Screening crystals that contain tin by estimated Vickers hardness

Which of 12 crystals that contain tin has an estimated Vickers hardness of 7.0 GPa, within 0.2 GPa? We calculate the estimated Vickers hardness for one candidate at a time, with PBEsol in VASP 6.6.1.

The table below shows the volume per atom for each candidate, taken from earlier calculations.

```
candidate         volume per atom (Å³)
Si7GeSn2 (Imm2)                   22.8
Si3Sn5 (P-43m)                    28.8
Si4GeSn (I-4m2)                   22.6
Si5GeSn2 (P-42m)                  23.6
SiGe4Sn (P3m1)                    24.1
SiGe2Sn3 (P3m1)                   28.1
Si7Sn (Amm2)                      21.6
SnC (P6_3mc)                      15.9
SiGe3Sn2 (P3m1)                   26.2
Ge5Sn (I-4m2)                     24.7
SiGeSn6 (P-4m2)                   31.2
Sn3N4 (I-43d)                     14.6
```

The choice follows a trend from earlier results for crystals that contain tin: a larger volume per atom mostly comes with a lower estimated Vickers hardness. The first candidate is Si7Sn. Its estimated Vickers hardness comes out as 7.9 GPa. This is too high. So we pick a crystal with a larger volume per atom: Si5GeSn2, with 23.6 Å³. It gives 6.9 GPa. This crystal meets the target. No further calculation is needed.